Finding a wanted density among crystals of space group P4/mmm that contain silver

Among 10 crystals of space group P4/mmm that contain silver, I wanted to find one with a density of 5.730 g/cm³, allowing 0.100 g/cm³. Rather than calculating all of them, I computed the density with r2SCAN in VASP 6.6.1 for one candidate after another. I list here the mean atomic mass of the candidates, a quantity already available for all of them.

| candidate | mean atomic mass (u) |
|---|---|
| Mg3Ag2P2Te | 59.8 |
| LiAg2Sn | 85.3 |
| Al5Ag3 | 57.3 |
| Mg3Ag2P2Se | 53.7 |
| TiAl2Ag | 52.4 |
| Cs2AgSbI6 | 125.7 |
| Mg3Ag2P2S | 47.8 |
| AlAgRe2 | 126.8 |
| InAgO | 79.6 |
| NaSc2AgSe4 | 67.1 |

Earlier results for crystals of space group P4/mmm that contain silver show that those with a higher mean atomic mass mostly have a higher density. I use this to guide the choice of the next candidate.

The search starts with AlAgRe2. Its density is 14.142 g/cm³. This is too high, so I turned to a crystal with a lower mean atomic mass: Mg3Ag2P2S, whose mean atomic mass is 47.8 u. It gives 4.429 g/cm³. From the last two results, a linear estimate gives a mean atomic mass of about 58.4 u for the target. The candidate left with the closest mean atomic mass is Al5Ag3 (57.3 u), and it gives 5.752 g/cm³. This crystal is the one sought, and three runs were enough to find it.